Among 13 crystals of space group Amm2 that contain oxygen, we look for one whose Young's modulus comes to 43 GPa, with a tolerance of 6 GPa. We compute the Young's modulus candidate by candidate, using PBE in the unnamed plane-wave code.

The following table shows the formation energy of the candidates, which earlier calculations provide.

```
candidate      formation energy (eV/atom)
TaAlPb2O6                         −2.1799
Sr2HfTiO6                         −3.2079
YTaPb2O6                          −2.3156
MgZnGe4O10                        −1.6636
Mg2ZnCdO4                         −1.8711
Ba2Sr2RuMoO8                      −2.3197
Ca2NbBiO6                         −2.4228
Rb3KNi2O4                         −1.1362
Rb3KHg2O4                         −1.0496
Na12CuAgAu2O8                     −1.0808
MgZnCd2S2O2                       −1.1695
NbAlPb2O6                         −2.0951
MgZnCd2O4                         −1.4804
```

The choice follows a trend from earlier results. In crystals of space group Amm2 that contain oxygen, the Young's modulus is mostly lower when the formation energy is higher.

We begin the search with MgZnGe4O10. Its Young's modulus comes out as 176 GPa.

Since the last value is too high, the next candidate is Na12CuAgAu2O8, with a higher formation energy of −1.0808 eV/atom. We obtain 41 GPa.

The search stops here, after two runs, because this crystal meets the target closely enough.